I wanted to find which of 13 films that contain iodine has an electron affinity of 2.67 eV, within 0.08 eV, calculating the electron affinity for one candidate at a time with HSE06 in VASP. Structural relaxation was done separately, with PBEsol, before these runs. From earlier calculations I already have the band gap for every candidate, as shown in the following table.

| candidate | crystal structure | film | band gap (eV) |
|---|---|---|---|
| InI(001) | Cmcm | 9.4 Å | 2.2 |
| Cs2PtI2Br4(110) | – | 8 Å, I at the surface | 1.7 |
| CuI(10-10) | wurtzite | 14.5 Å | 2.9 |
| CsPbI3(010) | Pnma | 9.5 Å | 3.5 |
| RbI(110) | CsCl type | 9.2 Å | 4.1 |
| Cu5I2Cl3(110) | – | 9 Å, I at the surface | 2.0 |
| In2IBr(110) | Amm2 | 9.8 Å | 1.8 |
| NaI(110) | rock salt | 6.8 Å | 3.9 |
| KNaI2(11-20) | R-3m | 9.4 Å | 4.4 |
| CsI(110) | CsCl type | 9.6 Å | 4.3 |
| Li3ICl2(100) | I4/mmm | 7.8 Å | 4.2 |
| BaIF(100) | P4/nmm | 11.5 Å | 4.5 |
| SrEuAsI(11-20) | R3m | 4.5 Å | 1.7 |

Among films that contain iodine, earlier results indicate that a larger band gap usually comes with a smaller electron affinity. This tells me which candidate to try.

I began with InI(001), whose electron affinity I calculated as 3.28 eV.

The result is above the target. Next came CuI(10-10), with a larger band gap of 2.9 eV, which gave 2.64 eV.

This crystal is the one I was looking for.